A wanted formation energy among crystals that contain indium

Which of 10 crystals that contain indium has a formation energy of -0.3828 eV/atom, within 0.0900 eV/atom? Candidates are calculated one by one with r2SCAN+D3(BJ)-ATM in the unnamed plane-wave code. Each candidate comes with a known mean atomic mass, as follows:

<table>
<tr><th>candidate</th><th>mean atomic mass (u)</th></tr>
<tr><td>GaInS2 (R3m)</td><td>62.2</td></tr>
<tr><td>ScIn2Cu3O6 (C2/m)</td><td>46.8</td></tr>
<tr><td>In2O3 (Pbcn)</td><td>55.5</td></tr>
<tr><td>In2AsP (P-4m2)</td><td>83.9</td></tr>
<tr><td>CuInS2 (P-4m2)</td><td>60.6</td></tr>
<tr><td>Y2ScInN4 (C2/m)</td><td>49.2</td></tr>
<tr><td>AlInO3 (R3c)</td><td>38.0</td></tr>
<tr><td>Ga2InAs3 (Imm2)</td><td>79.8</td></tr>
<tr><td>Al2GaIn2N5 (R3m)</td><td>42.3</td></tr>
<tr><td>Sr2NbInO6 (Fm-3m)</td><td>47.9</td></tr>
</table>

The choice rests on earlier results for crystals that contain indium. There, the formation energy is mostly higher where the mean atomic mass is higher.

First up: GaInS2. Result: -0.7571 eV/atom.

To bring the value up, the next candidate has a higher mean atomic mass: Ga2InAs3 (79.8 u). It returns -0.4108 eV/atom.

That matches -0.3828 eV/atom within the tolerance, so this is the crystal.